Finding a crystal with a given formation energy among crystals of space group P-1 that contain chlorine

This search goes through 8 crystals of space group P-1 that contain chlorine to find one with a formation energy of -0.64 eV/atom, within 0.08 eV/atom. Candidates are calculated one by one with MACE-MPA-0+D3(BJ), using MACE 0.3.16.

Each candidate's volume per atom is known from earlier calculations. The values are:

| candidate | volume per atom (Å³) |
|---|---|
| Mg2ZnCdCl8 | 22.36 |
| Mg2BrCl3 | 23.38 |
| P2H2C9S2Cl2 | 15.45 |
| ZrTiCl8 | 27.14 |
| H5SeC9ClO | 12.00 |
| Re3S4Cl | 20.03 |
| TeH5C9ClO | 12.64 |
| ZrHfCl8 | 28.11 |

To decide which candidate to try, we use what is known about crystals of space group P-1 that contain chlorine. Earlier results show that those with a larger volume per atom mostly have a lower formation energy. We start with Mg2ZnCdCl8, which gives -1.68 eV/atom. The value is short of the target, so a crystal with a smaller volume per atom comes next. For P2H2C9S2Cl2, with 15.45 Å³, the result is 0.07 eV/atom. Linear estimate from the last two results: volume per atom about 18.25 Å³. The nearest remaining candidate, Re3S4Cl at 20.03 Å³, gives -0.69 eV/atom. This crystal meets the target of -0.64 eV/atom within the tolerance. The search ends here, after three runs.